We look for the strain along [100] under uniaxial stress that brings the band gap of ZnCd3Se4 (Pm) to 1.075 eV, with a tolerance of 0.005 eV. The calculations use r2SCAN as implemented in GPAW. The calculations are limited to a fixed set of settings, namely 0, +0.8, +1.6 and +2.4 %.

At +0.8 %, the starting point, the result is 1.109 eV. The value is above the target. One run alone cannot tell us the direction, so we try 0 % next and obtain 1.143 eV.

A linear estimate from the last two results puts the target near +1.60 %. We therefore run at +1.6 %, the closest available setting, and obtain 1.075 eV. This meets the tolerance, and the search ends here, having taken three runs in total.